Target: a minimum direct gap of 5.678 eV for SiO2 (P4_12_12), within 0.005 eV. Variable: shear strain between [001] and [110]. Method: PBEsol+D3 in SIESTA. The atomic positions and cells were relaxed with HSE06 before this step. Runs can be made only at 0, +1.5, +3 and +4.5 %. Settings in between cannot be run.

At 0 %, the first run gives 5.786 eV. A value that is too high at an end setting leaves one direction open. The search takes that direction. +3 % gives 5.739 eV. The last step went the right way but not far enough. The next run is at +4.5 %, further on. It gives 5.680 eV. The target was 5.678 eV. This result is within the tolerance, so the search ends.